For SrLi2SnS4 (I-42m), the pressure is varied until the volume per atom comes within 0.070 Å³ of 21.106 Å³. All runs use optB88-vdW in CP2K. Runs are available only at 0, 1, 2 and 3 GPa.

The first run, at 0 GPa, gives 22.514 Å³.

A value that is too high calls for a change of setting. It is known that pressure lowers the volume per atom. This points to 1 GPa. With 1 GPa, the value is 21.985 Å³.

The next setting comes from a straight line through the last two runs, which gives about 2.7 GPa. The nearest available choice is 3 GPa. The run there gives 21.093 Å³.

The result meets the target within the tolerance. No further runs are needed.